From a pool of 11 crystals that contain arsenic, one candidate at a time is calculated with SCAN in VASP 6.6.1, with the goal of finding a band gap of 1.91 eV to within 0.06 eV. Structural relaxation was carried out beforehand at the r2SCAN level. Known values of the mean atomic mass for all candidates are summarised as follows.

| candidate | mean atomic mass (u) |
|---|---|
| K2SnAs2 (Ibam) | 69.3 |
| AlIn2As2N (I-4m2) | 70.1 |
| Ga2SbAs (P3m1) | 84.0 |
| Cs4As3Cl3 (Cm) | 86.3 |
| GaIn5As6 (P-4m2) | 91.1 |
| Al3Sb2As (Cc) | 66.6 |
| KZn4As3 (P4/mmm) | 65.7 |
| Al4CdAs4Se (R3m) | 59.9 |
| AlGaInAs3 (I4mm) | 72.7 |
| NbAs2 (C2/m) | 80.9 |
| In7As2P5 (C2) | 79.2 |

Among crystals that contain arsenic, previous calculations show that a higher mean atomic mass generally accompanies a smaller band gap. The selection is informed by this correlation.

The first candidate, AlIn2As2N, gives a band gap of 0.00 eV. With the value too low, a lower mean atomic mass is sought, and Al4CdAs4Se (59.9 u) is selected. It returns 1.88 eV. This crystal thus satisfies the target, and the search ends after two runs in total.